Which of 11 crystals that contain indium has a band gap of 0.83 eV, within 0.04 eV? The band gap is calculated for one candidate at a time with PBEsol in VASP 6.6.1. Candidates and their mean nearest-neighbour distance, from prior calculations:

| candidate | structure | mean nearest-neighbour distance (Å) |
|---|---|---|
| Sc2InP3 | P-6m2 | 2.66 |
| In8SbAs2P5 | R3m | 2.57 |
| GaIn3Sb4 | Pm-3m | 2.98 |
| AlGa2InAs4 | R3m | 2.47 |
| In3CuAg2Sn2 | Pm | 2.77 |
| K2InAgF6 | Fm-3m | 2.31 |
| Sc4Al2GaInN8 | P2/m | 2.15 |
| Y3InN4 | R-3m | 2.39 |
| Ga2InBiN2 | P3m1 | 2.13 |
| InAlN2 | P-3m1 | 2.01 |
| CrIn2O6 | P-31m | 1.91 |

The choice follows a trend seen in earlier results for crystals that contain indium: where the mean nearest-neighbour distance is larger, the band gap is mostly smaller.

The first candidate is K2InAgF6, with a calculated band gap of 1.36 eV. Too high. The next choice is Sc2InP3, whose mean nearest-neighbour distance is larger at 2.66 Å. It yields 0.00 eV. The straight line through the last two results reaches the target at a mean nearest-neighbour distance of about 2.45 Å, and AlGa2InAs4 (2.47 Å) is closest among those left. It gives 0.20 eV. To bring the value up, Y3InN4 is taken next, with a smaller mean nearest-neighbour distance of 2.39 Å. It gives 0.85 eV. The target value 0.83 eV is met by this crystal, and the search stops.